Finding the strain along [11-20] under uniaxial stress that gives Mg2GeSnO6 (R3) a set band gap

Target: a band gap of 2.864 eV for Mg2GeSnO6 (R3), within 0.008 eV. Calculations with PBEsol in VASP search over strain along [11-20] under uniaxial stress. The structures used here were relaxed with PBE in advance. Only the settings -1, 0, +1 and +2 % are available for runs.

A first calculation at 0 % yields 2.931 eV. One run cannot tell which way lowers the value. A run at +1 % gives 2.867 eV. That meets the target: at +1 %, the result is 2.867 eV, against 2.864 eV, after two runs.